### Looking among films that contain silicon for a set work function

The search covers 11 films that contain silicon, looking for a work function of 5.00 eV give or take 0.05 eV. Each candidate is calculated in turn, with PBEsol in VASP. Each candidate has a known mean nearest-neighbour distance from earlier calculations. They are as follows.

| candidate | crystal structure | film | mean nearest-neighbour distance (Å) |
|---|---|---|---|
| SiC(100) | Ama2 | 4.3 Å | 1.738 |
| CoNiSi2(100) | P2_1 | 13.2 Å | 2.263 |
| TiSi2(001) | Fddd | 12.7 Å | 2.507 |
| NiPtSi2(100) | Pmn2_1 | 5.3 Å | 2.289 |
| ZrTiSi2(010) | P2_1/m | 5.5 Å | 2.486 |
| CaSi(001) | Cmcm | 9.7 Å | 2.728 |
| Lu2Al2SiGe(100) | Imm2 | 7.9 Å | 2.587 |
| HfTaSi(010) | Pnma | 7.2 Å | 2.616 |
| LiZrSiAs(100) | P4/nmm | 5.4 Å | 2.560 |
| W5Si5Ge3Sn2(100) | – | 8 Å, Sn at the surface | 2.592 |
| PdPtSi(100) | C2/m | 9.8 Å | 2.399 |

In earlier results for films that contain silicon, the work function was mostly smaller where the mean nearest-neighbour distance was larger. This rule, limited to films that contain silicon, informs the selection. The search starts with HfTaSi(010), whose work function comes out at 3.87 eV. Too low. The next candidate should have a smaller mean nearest-neighbour distance, so CoNiSi2(100) (2.263 Å) is tried. It gives 5.00 eV. This is the crystal that was looked for, so the search ends here.